## Tuning the Debye temperature of AlSb (zinc blende) through the share of Sb replaced by P

We search for the share of Sb replaced by P that gives AlSb (zinc blende) a Debye temperature of 361 K within 10 K. The Debye temperature is calculated with PBE in VASP. Only the settings 0, 25, 50, 75 and 100 % are available for calculation.

The first run, at 75 %, gives 436 K. This value is too high. One run does not show which way to move, so a second run is made at 100 %. It gives 544 K. Drawing a straight line through the last two runs gives about 58 %. At 50 %, the nearest available setting, the result is 368 K. This result matches the target of 361 K within the tolerance. The search ends here, after three runs.